The task is to find, among 11 crystals that contain silicon, a crystal whose effective electron mass is 0.355 mₑ, to within 0.030 mₑ. Each candidate is calculated in turn with PBE in the unnamed plane-wave code.

Each candidate's minimum direct gap has been calculated before, and the values are summarised below.

| candidate | structure | minimum direct gap (eV) |
|---|---|---|
| In4SiGe3O14 | R-3m | 1.171 |
| TiSiO4 | P-42_1m | 1.617 |
| ZnCdSiO4 | Pmma | 1.135 |
| Si3N4 | P31c | 4.722 |
| ZnHgSiTe4 | I-4 | 1.068 |
| LiSiNO | Pca2_1 | 5.417 |
| Ba2SiN2Cl2 | C2/m | 2.998 |
| Si7SnC8 | Pm | 1.583 |
| HfPtSi | half-Heusler | 2.138 |
| SiPb2N2Cl2 | C2/m | 2.576 |
| Si9Ge3N16 | P1 | 3.795 |

In earlier results for crystals that contain silicon, the minimum direct gap and the effective electron mass have mostly risen together, so that a larger minimum direct gap usually means a larger effective electron mass. We follow this pattern when choosing the next candidate.

1. First we calculate ZnHgSiTe4 and obtain 0.126 mₑ.
2. As the value falls short of the target, a crystal with a larger minimum direct gap is chosen next. This is TiSiO4, at 1.617 eV, and the result is 2.138 mₑ.
3. A linear estimate from the two most recent results suggests a minimum direct gap of roughly 1.130 eV. The closest candidate left is ZnCdSiO4, at 1.135 eV, which yields 0.230 mₑ.
4. A straight line through the last two results puts the target at a minimum direct gap of about 1.167 eV. Of the remaining candidates, In4SiGe3O14 comes nearest, with 1.171 eV, and gives 0.192 mₑ.
5. Here the result for In4SiGe3O14 went the wrong way, against what the rule of thumb suggests. The minimum direct gap is therefore not all that counts. We continue with the search. As the value falls short of the target, a crystal with a larger minimum direct gap is chosen next. This is Si7SnC8, at 1.583 eV, and the result is 0.357 mₑ.

This matches the target within the tolerance, so this crystal is the one we were looking for.